# Selecting one of the crystals of four elements by its effective electron mass

I am looking for a crystal among 9 crystals of four elements whose effective electron mass is 0.98 mₑ, give or take 0.04 mₑ. Each candidate is calculated separately with PBEsol in GPAW 26.7.0. Earlier calculations give the band gap for each candidate, as follows.

```
candidate  structure  band gap (eV)
ZnAu2SiS4        I-4          0.596
ScTaGe2O6      Fm-3m          1.625
LaVN2F2         Imma          1.365
Sr2WTeO8         I-4          3.046
LuMgNO        P4/mmm          0.750
SrMnTeO6        P312          1.165
BaZrB2O6         R-3          4.319
KYSn2O6         Amm2          1.526
Mg3TeSeS        Imm2          1.874
```

My choice follows a trend from earlier results for crystals of four elements: a larger band gap mostly means a larger effective electron mass.

The first candidate is KYSn2O6, with an effective electron mass of 0.23 mₑ. Since the result is below the target, I picked a crystal with a larger band gap: Sr2WTeO8, at 3.046 eV. It gives 0.97 mₑ. That matches the target of 0.98 mₑ, and the search ends after two runs.